Among 12 crystals that contain bismuth, we look for a Fermi velocity of 3.554 ×10⁵ m/s within 0.300 ×10⁵ m/s, computing each candidate with LDA in GPAW 26.7.0. A relaxation with PBEsol precedes these calculations and fixes the structures.

We start from the mean atomic mass, which is known for all candidates:

| candidate | structure | mean atomic mass (u) |
|---|---|---|
| PdPtBiSb | P3m1 | 158.06 |
| GaInBi2 | P-4m2 | 150.63 |
| HfCoBi | half-Heusler | 148.80 |
| PdBi | NiAs type | 157.70 |
| Ni2BiAs | P-6m2 | 100.32 |
| In2BiP | P3m1 | 117.40 |
| InBi | Immm | 161.90 |
| InBi | P4/nmm | 161.90 |
| AuBiSe2 | P3m1 | 140.97 |
| Li2CuBi | Heusler | 71.60 |
| MgZrBi2 | R-3m | 133.37 |
| InBi | CsCl type | 161.90 |

Earlier results indicate that, among crystals that contain bismuth, the Fermi velocity is mostly higher when the mean atomic mass is higher. We let this guide the search.

The search opens with InBi (P4/nmm). Its Fermi velocity is 6.517 ×10⁵ m/s. To lower the result, we pick MgZrBi2, whose mean atomic mass is lower at 133.37 u. The calculation gives 4.809 ×10⁵ m/s. The last two results define a line that meets the target at a mean atomic mass of roughly 112.41 u. We choose In2BiP, with 117.40 u, and get 3.350 ×10⁵ m/s. That is within the tolerance, so the search has found its crystal.